The aim is to find the pressure at which the density of Cu5Br4F (I4/mmm) comes to 6.026 g/cm³, within 0.030 g/cm³. Calculations with GFN1-xTB in tblite are used for this. Runs can be carried out at the following settings only: 0, 3, 6 and 9 GPa.

The search begins at 0 GPa, with a result of 5.565 g/cm³. It is known that pressure raises the density. With the current value too low, this points to 3 GPa as the next setting, which gives 5.817 g/cm³.

A straight line through the last two runs reaches the target at about 5.5 GPa. The nearest setting available is 6 GPa, which gives 6.036 g/cm³. Since this is within the tolerance, the search is closed, having taken three runs in total.

The following table gives every run described so far, in order of execution.

\begin{tabular}{lr}
\hline
pressure (GPa) & density (g/cm³) \\
\hline
0 & 5.565 \\
3 & 5.817 \\
6 & 6.036 \\
\hline
\end{tabular}